At which biaxial strain in the (0001) plane does the volume per atom of Sc2Ta2Al3 (P6/mmm) reach 17.54 Å³, give or take 0.03 Å³? Calculations with PBEsol in GPAW can answer that. Only -1, -0.5, 0, +0.5 and +1 % are available as settings for the runs.

The first run, at 0 %, gives 17.82 Å³. Physics gives a clear hint here, since stretching a crystal usually gives it more volume. As the value so far is too high, the next step is −0.5 %, which yields 17.68 Å³. On a straight line through the last two points, the target sits at about −1.00 %. The closest setting available is −1 %, with a result of 17.54 Å³. This meets the target of 17.54 Å³ within the tolerance, so no further runs are needed. In all, the search took three runs.